To identify which of 8 crystals that contain titanium has an effective electron mass of 1.97 mₑ, within 0.04 mₑ, candidates are calculated singly with vdW-DF-cx in SIESTA 5.4.2. Structural relaxation preceded these calculations and was carried out with PBEsol.

Previously calculated values of band gap are as follows.

```
candidate             structure  band gap (eV)
BaTiO3         cubic perovskite            1.8
Mg2TiO4                    Imma            2.7
TiO2                       C2/m            2.8
Ba2SrCaTi4O12            I4/mmm            1.8
TiGe2SnO6                P4/mmm            1.5
Ba2SrTi3O9                   Pm            2.0
Ca2TiSnO6                P4/mmm            1.8
BaSrTi2O6                    Pm            2.0
```

Earlier results for crystals that contain titanium show that a larger band gap mostly comes with a larger effective electron mass. This trend guides the choice of candidates. For Ca2TiSnO6, the first candidate, the effective electron mass comes out as 0.63 mₑ. This is below the target, so the next candidate has a larger band gap: TiO2, with a band gap of 2.8 eV. It gives 1.98 mₑ. This crystal therefore meets the criterion, and the search stops after two runs.